Dependence of the band gap of Si2CO6 (C2) on the strain along [010] under uniaxial stress

To determine the strain along [010] under uniaxial stress at which Si2CO6 (C2) attains a band gap of 6.163 eV, within 0.007 eV, a series of PBE calculations was carried out in VASP 6.6.1. Only the settings -2, -1, 0, +1 and +2 % can be examined, as the runs are restricted to these values.

At +2 %, the initial run yields 6.019 eV. With the first run placed at one end of the range of settings and its result too low, the remaining candidates all lay on one side, and the following run, at 0 %, gave 6.099 eV. The straight line connecting the two latest results crosses the target at about -1.6 %, and the nearest available choice, -2 %, gives 6.165 eV. That result falls within the tolerance, which brought the search to an end.